This section looks for the thickness of a hydrogen-capped film with (110) faces that gives GeSn (zinc blende) an electron affinity of 3.89 eV, within 0.03 eV. All runs use PW91 in VASP 6.6.1. The crystal structures had been relaxed with PBE before these calculations. Calculations are available only at 4.4, 6.6, 8.8 and 11 Å.

The search starts at 8.8 Å. The result is 4.06 eV. This is above the target. A second point is needed to see the trend. At 4.4 Å the value is 3.60 eV.

The runs at 4.4 Å and 8.8 Å lie on either side of the target. A run at 6.6 Å follows. Its result is 3.88 eV. This value is close enough to the target. The search is complete.

The following table repeats the runs from the text. Their order matches the order in which they were made.

```
thickness (Å),electron affinity (eV)
8.8,4.06
4.4,3.60
6.6,3.88
```